# The basal-plane lattice thermal conductivity at 300 K of crystals of space group I-42d: a search for a given value

To identify which of 11 crystals of space group I-42d reaches a basal-plane lattice thermal conductivity at 300 K of 17.1 W/(m K) within 1.0 W/(m K), the basal-plane lattice thermal conductivity at 300 K is calculated candidate by candidate with PET-OMat-S+D3(BJ) as implemented in UPET.

Each candidate's mean atomic mass, already known, is given in the table below.

| candidate | mean atomic mass (u) |
|---|---|
| CuPN2 | 30.6 |
| CuInS2 | 60.6 |
| CdSiAs2 | 72.6 |
| Zn2TeSe | 84.3 |
| ZnSnSb2 | 106.9 |
| NaPN2 | 20.5 |
| Cd2TeSe | 107.8 |
| Mg2TeSe | 63.8 |
| ZnSnN2 | 53.0 |
| ZnSnAs2 | 83.5 |
| ZnSnP2 | 61.5 |

For crystals of space group I-42d, it is known from earlier results that the basal-plane lattice thermal conductivity at 300 K is mostly lower where the mean atomic mass is higher. This relation served as a guide in the search.

For CuPN2, the first crystal calculated, the basal-plane lattice thermal conductivity at 300 K comes out as 11.3 W/(m K). To raise the result, a crystal with a lower mean atomic mass is selected: NaPN2 (20.5 u). Its calculation yields 17.2 W/(m K). This crystal is therefore the one that was sought, and the search was concluded after two runs.